### Finding the biaxial strain in the (0001) plane that gives AlInO3 (R3c) a target band gap

Target: a band gap of 2.43 eV for AlInO3 (R3c), within 0.02 eV. Setting varied: biaxial strain in the (0001) plane. Each run is calculated with AM05 in SIESTA 5.4.2. The crystal structures were relaxed beforehand with a different method, PBEsol. Only the settings -1.6, -0.8, 0, +0.8 and +1.6 % are supported for runs.

At +1.6 %, the first run yields 2.25 eV.

Only settings on one side of the first run remain, since that run sat at the end of the range and fell below the target. Running +0.8 % gives 2.34 eV.

From the last two runs, a linear estimate places the target at about 0.00 %. At 0 %, the nearest setting available, the result is 2.42 eV.

This value is close enough to the target, and the search stops here.